Searching crystals that contain niobium for a given formation energy

The task in this entry is to find, among 10 crystals that contain niobium, one whose formation energy is -0.61 eV/atom within 0.08 eV/atom. Each candidate is calculated separately with rev-vdW-DF2 in VASP.

From earlier calculations, the candidates have the mean nearest-neighbour distances shown here.

\begin{tabular}{lrr}
\hline
candidate & structure & mean nearest-neighbour distance (Å) \\
\hline
NbWO4 & P-3m1 & 2.06 \\
ScNbF8 & Amm2 & 1.96 \\
NbW2Mo3Se6S6 & P-62m & 2.48 \\
NbWTe2S2 & Cm & 2.54 \\
NbReWMoS8 & Pmm2 & 2.41 \\
TaNbW2Te8 & P-6m2 & 2.77 \\
Nb4TeSe4S3 & Cm & 2.54 \\
NbWMo2Se8 & P-6m2 & 2.56 \\
NbSnPbC & P3m1 & 2.44 \\
Nb2WMoSe8 & Pmm2 & 2.56 \\
\hline
\end{tabular}

For crystals that contain niobium, earlier results show that a higher formation energy mostly comes with a larger mean nearest-neighbour distance. This guides my choice among the candidates.

I start with NbWO4 and obtain -2.23 eV/atom.

Since the result lies below the target, I choose a candidate with a larger mean nearest-neighbour distance. It is NbReWMoS8 (2.41 Å), and the result is -0.93 eV/atom.

On a straight line through the last two results the target lies at a mean nearest-neighbour distance of about 2.50 Å, so I go to NbW2Mo3Se6S6, which comes nearest among the rest at 2.48 Å. It yields -0.87 eV/atom.

That is too low, so I turn to a crystal with a larger mean nearest-neighbour distance: NbWTe2S2, whose mean nearest-neighbour distance is 2.54 Å. It gives -0.63 eV/atom.

This crystal meets the target of -0.61 eV/atom, so the search ends here.